Using r2SCAN in the unnamed plane-wave code, I searched for the pressure at which CoCu5Sn2 (Pmm2) has a lattice parameter c of 4.7657 Å, within 0.0060 Å. The answer has to come from runs at 0, 2.5, 5 and 10 GPa, as I cannot run at any other setting.

At 5 GPa, the first run gives 4.7333 Å. So far the value is too low. Since pressure usually shortens the lattice parameters, I moved to 2.5 GPa, which gives 4.7659 Å. With this result the search is finished, after two runs in total. An interpolation between the runs gives about 2.52 GPa for exactly 4.7657 Å.